**Selecting among crystals that contain molybdenum by volume per atom**

This section searches 10 crystals that contain molybdenum for a volume per atom of 21.3 Å³, with a tolerance of 0.2 Å³. The calculations use PBE+D3(BJ) in GPAW 26.7.0 and proceed candidate by candidate.

We know the mean atomic mass of all candidates beforehand. It is given in the table.

| candidate | mean atomic mass (u) |
|---|---|
| W2Mo2TeSe4S3 (Pm) | 92 |
| ReMo3S8 (Pmm2) | 61 |
| Mo4Te3Se2S3 (P3m1) | 85 |
| ZrMo3S8 (Pmm2) | 53 |
| Mo4Se5S3 (Cm) | 73 |
| NbMo3Se4S4 (Pm) | 69 |
| WMoTe2S2 (Pm) | 100 |
| W2Mo2Te7S (Pm) | 124 |
| NbReWMoS8 (Pmm2) | 68 |
| W3MoTe4Se4 (Cm) | 123 |

The choice is guided by a trend seen in earlier results for crystals that contain molybdenum. In these, the volume per atom is mostly larger where the mean atomic mass is higher.

1. We begin with NbReWMoS8, which gives 17.2 Å³.
2. This is too low, so a crystal with a higher mean atomic mass comes next. It is W3MoTe4Se4, with a mean atomic mass of 123 u, and it gives 21.9 Å³.
3. The result exceeds the target. We therefore turn to WMoTe2S2, whose mean atomic mass of 100 u is lower. Its value is 21.4 Å³.

The result falls within the tolerance around the target. This crystal is therefore the one looked for, found after three runs.